The question for Hf3Mo3Sn2 (R32) is at which biaxial strain in the (11-20) plane its mean nearest-neighbour distance reaches 2.704 Å, within 0.002 Å. We answer it with SevenNet-l3i5 calculations in SevenNet. The setup allows runs at -2.4, -1.2, 0, +1.2 and +2.4 % only, and nothing in between.

The first run, at 0 %, gives 2.737 Å. Our current value was too high. Physics helps here: stretching a crystal usually moves its atoms apart. That fixes the side of the next setting, −1.2 %, and the run there gave 2.720 Å.

From a linear estimate through the last two points, the target lies near −2.3 %. We ran the closest available setting, −2.4 %, and obtained 2.703 Å. That result falls inside the tolerance, and the search ends after three runs.